The aim is to determine the biaxial strain in the (001) plane for which SrTiO3 (cubic perovskite) attains a band gap of 3.113 eV, within a tolerance of 0.005 eV. The calculations are carried out in ABINIT 10.8.3 with G0W0@PBE. The crystal structures had been relaxed with PBE before these calculations were performed. Calculations are available only at the following settings: -1, -0.5, 0, +0.5 and +1 %.

A first calculation at 0 % returns 3.194 eV.
This is above the target. Since a single run does not show which direction to take, a second run is made at +0.5 %. It gives 3.153 eV.
Linear estimation from the two latest results suggests a setting of about +0.99 %. The nearest one available, +1 %, returns 3.113 eV.
This lies within the tolerance around the target of 3.113 eV, and the search ends after three runs.

Each of the preceding runs appears below, listed in the order of calculation.

```
strain (%),band gap (eV)
0,3.194
0.5,3.153
1,3.113
```